The target for SrO (rock salt) is a band gap of 6.84 eV, within 0.02 eV. The setting to find is the biaxial strain in the (001) plane, and GLLB-SC calculations in GPAW are used for it. The geometries used here had been relaxed with PBEsol first. The choice is limited to -3, -2, -1 and 0 %. Settings in between can't be run.

The first run, at -3 %, gives 6.61 eV. We started at the end of the range, and the result came out too low. That leaves settings on one side only. Next is -1 %, which gives 6.85 eV.

That is within the tolerance, so the search stops here. An interpolation between the runs suggests that 6.84 eV is hit exactly at about -1.08 %.